Suppose we need the transverse strain of Al2Cu4Pt (R3m) to be -0.425 %, to within 0.050 %. At which strain along [0001] under uniaxial stress does that happen? Calculations with PBEsol in VASP 6.6.1 can tell us. In this tutorial, the only settings we can run are -1.6, -0.8, +0.8 and +1.6 %.

At -1.6 %, the first run comes out at 0.486 %. So far the value is too high. Since a crystal that is stretched in one direction usually shrinks across it, the next setting should lie on the side this points to, so we try -0.8 %. It gives 0.239 %.

A straight line through the last two runs reaches the target at about +1.35 %. The nearest available setting is +1.6 %, which gives -0.426 %. We are now within the tolerance, which ends the search after three runs.